Calculations with WC in SIESTA 5.4.2, one candidate at a time, are used to find which of 11 films that contain selenium has an ionisation energy of 4.519 eV, within 0.060 eV. Earlier calculations give the mean nearest-neighbour distance of each candidate, listed in the table below.

```
candidate,crystal structure,film,mean nearest-neighbour distance (Å)
Sn2Sb2Se5(010),Cm,11.8 Å,2.715
Mg2Zn2SeS3(11-20),P3m1,7.9 Å,2.358
PbSe(001),–,"9 Å, Pb at the surface",2.990
Ga2Se3(0001),R-3c,8.8 Å,2.580
Cd3Se2S(10-10),–,"11 Å, S at the surface",2.542
GaCuSe2(110),I-42d,7.9 Å,2.390
ZnCdTeSe(11-20),R3m,6.6 Å,2.526
ZnCu2GeSe2S2(010),Pmn2_1,13.2 Å,2.295
Sr2PbSe3(001),–,"9 Å, Sr at the surface",3.043
Mg2PbSe3(001),–,"9 Å, Mg at the surface",2.863
Cd3TeSe2(10-10),–,"11 Å, Te at the surface",2.654
```

Earlier calculations on films that contain selenium show that the ionisation energy mostly decreases as the mean nearest-neighbour distance increases. This rule, which we apply only to films that contain selenium, guides the choice. For the first candidate, Sn2Sb2Se5(010), we obtain an ionisation energy of 4.646 eV. Since the value is too high, we look for a larger mean nearest-neighbour distance. PbSe(001), at 2.990 Å, gives 4.538 eV. This is the crystal we were looking for, so the search ends after two runs.